The aim here is to find, among 11 films that contain strontium, one with a surface energy of 0.76 J/m² to within 0.03 J/m². Each candidate is calculated in turn using SevenNet-l3i5 in SevenNet 0.13.0.

Each candidate's mean nearest-neighbour distance has been calculated before, and the values are gathered here.

```json
[
  {"candidate": "SrSe(110)", "crystal structure": "rock salt", "film": "13.2 Å", "mean nearest-neighbour distance (Å)": 3.060},
  {"candidate": "Sr2Si(010)", "crystal structure": "Pnma", "film": "5.1 Å", "mean nearest-neighbour distance (Å)": 3.140},
  {"candidate": "SrTiO3(100)", "crystal structure": "I4/mcm", "film": "8.2 Å", "mean nearest-neighbour distance (Å)": 2.014},
  {"candidate": "SrSi(001)", "crystal structure": "Cmcm", "film": "8.1 Å", "mean nearest-neighbour distance (Å)": 2.816},
  {"candidate": "Sr2ScVO6(100)", "crystal structure": "I4/m", "film": "11.1 Å", "mean nearest-neighbour distance (Å)": 2.004},
  {"candidate": "SrCa4S5(11-20)", "crystal structure": "R-3m", "film": "6.1 Å", "mean nearest-neighbour distance (Å)": 2.814},
  {"candidate": "Sr2TiSnO6(100)", "crystal structure": "I4/m", "film": "11.3 Å", "mean nearest-neighbour distance (Å)": 2.065},
  {"candidate": "Sr2ZrHfO6(100)", "crystal structure": "I4/m", "film": "8.7 Å", "mean nearest-neighbour distance (Å)": 2.133},
  {"candidate": "SrAl2GaAs(11-20)", "crystal structure": "P3m1", "film": "4.2 Å", "mean nearest-neighbour distance (Å)": 2.643},
  {"candidate": "Sr3Ca(111)", "crystal structure": "Cu3Au type", "film": "10.2 Å", "mean nearest-neighbour distance (Å)": 4.115},
  {"candidate": "SrCu2Ge2(100)", "crystal structure": "I4/mmm", "film": "4.2 Å", "mean nearest-neighbour distance (Å)": 2.568}
]
```

Looking at earlier results for films that contain strontium, a larger mean nearest-neighbour distance usually comes with a lower surface energy. The search makes use of this.

The first candidate is SrTiO3(100), with a surface energy of 0.98 J/m².

With the result above the target, we try SrCu2Ge2(100), whose mean nearest-neighbour distance of 2.568 Å is larger. Its result is 0.74 J/m².

It therefore matches the target of 0.76 J/m², and the search is complete.